# Search among antimony-doped crystals for a target maximum gap near the Fermi level

Target: a maximum gap near the Fermi level of 1.464 eV, within 0.070 eV. Candidates: 13 antimony-doped crystals. Each is calculated in turn with PBEsol in GPAW 26.7.0. The table below gives the distance to the site's neighbours of every candidate. These values come from earlier calculations.

```
candidate  crystal structure                                                                defect  mean distance to neighbours (Å)
GeTe                     R3m  Sb-doped, +1.6% biaxial strain in the (0001) plane, cell of 32 atoms                            2.916
Cd2HgSe2S               Imm2                                            Sb-doped, cell of 30 atoms                            2.728
Ge2SiN4                 Imma                                            Sb-doped, cell of 28 atoms                            2.068
GeC3O8                    C2                                            Sb-doped, cell of 24 atoms                            2.018
RbKTiCl6               F-43m                                            Sb-doped, cell of 36 atoms                            2.503
Li3Bi               P6_3/mmc                                            Sb-doped, cell of 24 atoms                            2.910
CaH2                    Pnma                                            Sb-doped, cell of 24 atoms                            2.477
SiC              zinc blende                                            Sb-doped, cell of 32 atoms                            2.073
Si                   diamond                                            Sb-doped, cell of 32 atoms                            2.566
Si11Ge5                   Pm                                            Sb-doped, cell of 32 atoms                            2.584
GeSnTeSe                 R3m                                            Sb-doped, cell of 28 atoms                            2.789
Si4Ge5Sn                  Cm                                            Sb-doped, cell of 30 atoms                            2.649
NaSn2BiO6                 R3                                            Sb-doped, cell of 30 atoms                            2.065
```

For antimony-doped crystals, earlier results indicate that the maximum gap near the Fermi level is mostly smaller where the distance to the site's neighbours is larger. The search uses this to decide which candidate to try.

Starting with Sb-doped Si11Ge5 gives a maximum gap near the Fermi level of 0.348 eV. Too low. Next is a crystal with a smaller distance to the site's neighbours, Sb-doped NaSn2BiO6 at 2.065 Å. Result: 1.437 eV. That matches 1.464 eV. Search done after two runs.